At what strain along [0001] under uniaxial stress does BaCO3 (R3m) attain a density of 4.283 g/cm³, to within 0.005 g/cm³? Calculations with PBE+D3(BJ) in GPAW are used to answer this. Calculations are available only at the following settings: 0, +1.5, +3 and +4.5 %.

At 0 %, the initial calculation yields 4.318 g/cm³.

So far the value is too high. It is known that stretching a crystal usually lowers its density. The search therefore moves to +1.5 %, and the result is 4.280 g/cm³.

The run at +1.5 % gives 4.280 g/cm³, which lies within the tolerance. The search thus ends after two runs.